Determination of the biaxial strain in the (001) plane at which CsFeS2 (Immm) reaches a target maximum atomic spin moment

This search determines the biaxial strain in the (001) plane that brings the maximum atomic spin moment of CsFeS2 (Immm) to 2.75 μB, within 0.01 μB. Calculations use PBE and are performed in VASP 6.6.1. Runs are available only at the following settings: -3, -1.5, 0, +1.5 and +3 %.

At 0 %, the calculated value is 2.81 μB. The value is too high, and the direction of change is not yet known. A second run at +3 % gives 2.93 μB. A straight line through the last two runs reaches the target at about -1.5 %. The nearest available setting is -1.5 %, which gives 2.75 μB. This is within the tolerance, and the search ends.